I looked for the biaxial strain in the (0001) plane that brings the minimum optical phonon frequency of W2Mo (CdI2 type) to 165.4 cm⁻¹, within 0.9 cm⁻¹, using PET-MAD-S 1.6 in UPET 0.3.1. We can only run at -1.5, 0, +1.5 and +3 %, which means the closest match among those is the best we can report.

Starting at +1.5 %, the result is 154.0 cm⁻¹. Too low. With only one point it isn't clear which way to move, so I tried +3 % next and got 148.5 cm⁻¹.

A straight-line fit to the last two runs points to about -1.6 %. The nearest setting is -1.5 %, with a result of 165.8 cm⁻¹. Good enough, as it's inside the tolerance, and the search ends there.